## Searching crystals of two elements for a crystal with the wanted Debye temperature

The question is which of 14 crystals of two elements has a Debye temperature of 545.44 K, within 30.00 K. I calculate the Debye temperature with LDA in SIESTA, one candidate at a time.

The volume per atom of each candidate is known from earlier calculations and appears in the table below.

```
candidate,volume per atom (Å³)
YSe (zinc blende),30.776
NbN (WC type),10.547
TiC (rock salt),9.729
VAl3 (I4/mmm),14.032
ZnO (wurtzite),11.286
RuP2 (Pnnm),14.148
GaPd (CsCl type),14.063
BP (wurtzite),11.532
GaSb (zinc blende),28.151
NbS (I4_1md),14.969
In4Pt (Im-3m),24.138
AlRh (CsCl type),12.874
Mg2Cu (antifluorite),19.251
In2O3 (R-3c),12.595
```

Among crystals of two elements, a larger volume per atom mostly goes with a lower Debye temperature, according to earlier results. That guides which candidate I try.

I start with Mg2Cu, which gives 219.27 K. Since the result lies below the target, I pick BP, whose volume per atom is smaller at 11.532 Å³. It gives 1063.10 K. From the last two results, a straight line gives about 16.267 Å³ for the volume per atom. I take NbS (14.969 Å³), the nearest candidate left, and get 530.72 K. It falls within the tolerance, so this crystal is the one, found after three runs.